My question here is simple: what pressure brings the lattice parameter a of TaCrC2 (P-6m2) to 3.4857 Å, give or take 0.0040 Å? To find out, I ran CHGNet 0.3.0 calculations in the chgnet package. The settings available to me were limited to 0, 5, 10 and 20 GPa.

The first calculation, at 0 GPa, comes out at 3.5334 Å. So far the value was too high. It is well established that pressure usually shortens the lattice parameters, so the next setting to try was 10 GPa, and it gave 3.4861 Å. With 3.4861 Å at 10 GPa, I have reached 3.4857 Å within the tolerance, after two runs.